The search covers 8 crystals that contain cadmium. Target: an effective hole mass of 0.490 mₑ, within 0.020 mₑ. Each run is one mBEEF calculation in VASP for one candidate.

Earlier calculations give the band gap of each candidate:

```json
[
  {"candidate": "MgCd2HgS4", "structure": "I-42m", "band gap (eV)": 1.85},
  {"candidate": "CdSiAs2", "structure": "I-42d", "band gap (eV)": 1.17},
  {"candidate": "CdSiSbAs", "structure": "I2_12_12_1", "band gap (eV)": 0.62},
  {"candidate": "CdSe", "structure": "zinc blende", "band gap (eV)": 1.22},
  {"candidate": "CdS", "structure": "wurtzite", "band gap (eV)": 1.89},
  {"candidate": "Cd2SiSnP4", "structure": "I-4", "band gap (eV)": 1.68},
  {"candidate": "CdSiSb2", "structure": "I-42d", "band gap (eV)": 0.55},
  {"candidate": "CdCu2SiSe2S2", "structure": "Fmm2", "band gap (eV)": 1.22}
]
```

Earlier results for crystals that contain cadmium show that a larger band gap mostly goes with a larger effective hole mass. This guides the choice.

1. We start with CdSe. The result is 0.266 mₑ.
2. Since the result is too low, we choose a crystal with a larger band gap. This is CdS, at 1.89 eV. Its result is 0.480 mₑ.

The result is within the tolerance of the target. We have found the crystal.